# Finding the biaxial strain in the (001) plane that gives In8CuAg3 (C222) a target mean nearest-neighbour distance

The goal is a mean nearest-neighbour distance of 2.8267 Å, within 0.0020 Å, for In8CuAg3 (C222), and the setting we vary is the biaxial strain in the (001) plane. All runs use PET-MAD-S 1.6 in UPET. Because runs can only be done at -4.5, -3, -1.5 and 0 %, the question has to be settled at one of these settings.

The search begins at 0 %, where the value is 2.8589 Å.

Our current value is too high. Physics points the way here: stretching a crystal usually moves its atoms apart. Following that, we moved to −1.5 % and obtained 2.8420 Å.

A linear estimate based on the last two runs suggests about −2.9 %, so the next run is at −3 %, which comes out at 2.8281 Å.

With that, the result sits within the tolerance of the target, and the search closes after three runs.